The aim was to find, among 15 crystals of two elements, one whose band gap is 10.778 eV to within 0.200 eV, calculating candidates one after another with DD-r2SCANH in VASP 6.6.1. The geometries used here come from earlier relaxations with r2SCAN+D3(BJ). Below, each candidate is shown with its known mean atomic mass.

| candidate | structure | mean atomic mass (u) |
|---|---|---|
| GeO2 | CdI2 type | 35 |
| MoSe2 | P6_3/mmc | 85 |
| SnS2 | P6_3mc | 61 |
| MoS2 | P6_3/mmc | 53 |
| SnO2 | CdI2 type | 50 |
| HfO2 | CdI2 type | 70 |
| SiO2 | CdI2 type | 20 |
| RuO4 | C2/c | 33 |
| InSe | R3m | 97 |
| BTe | R-3m | 69 |
| InTe | R3m | 121 |
| PdO2 | CdI2 type | 46 |
| PtO2 | CdI2 type | 76 |
| BS | R-3m | 21 |
| WS2 | P6_3/mmc | 83 |

Since crystals of two elements with a higher mean atomic mass have mostly shown a smaller band gap in earlier results, the candidates are chosen with this in mind.

For BS, the first candidate, the band gap is 3.192 eV. The result is under the target, so the next choice was SiO2, with its lower mean atomic mass of 20 u. It gives 10.822 eV. This is within the tolerance, so the crystal sought has been found after two runs.